## Matching a target density of states near the Fermi level within a set of crystals of space group P2/m that contain tellurium

Target: a density of states near the Fermi level of 0.595 states/eV per atom, within 0.007 states/eV per atom, among 13 crystals of space group P2/m that contain tellurium. Candidates are calculated one at a time with r2SCAN+rVV10 in VASP.

The mean nearest-neighbour distance of each candidate is known from earlier calculations:

```
candidate  mean nearest-neighbour distance (Å)
TaSnTe4                                  2.825
ZrTaTe4                                  2.828
PtMoTe4                                  2.706
PdMoTe4                                  2.703
HfPdTe4                                  2.770
ReSnTe4                                  2.725
MoSnTe4                                  2.763
PtWTe4                                   2.706
HfTaTe4                                  2.823
TaPtTe2S2                                2.536
ZrWTe4                                   2.784
TaMoTe4                                  2.756
TaPtTe4                                  2.734
```

For crystals of space group P2/m that contain tellurium, earlier results indicate that densities of states near the Fermi level mostly fall as mean nearest-neighbour distances rise. Candidates are chosen accordingly. The first candidate is PdMoTe4, with a density of states near the Fermi level of 0.692 states/eV per atom. A candidate with a larger mean nearest-neighbour distance should bring the value down. The next one is ZrWTe4, whose mean nearest-neighbour distance is 2.784 Å, and it gives 0.593 states/eV per atom. This crystal is the one sought. Search complete.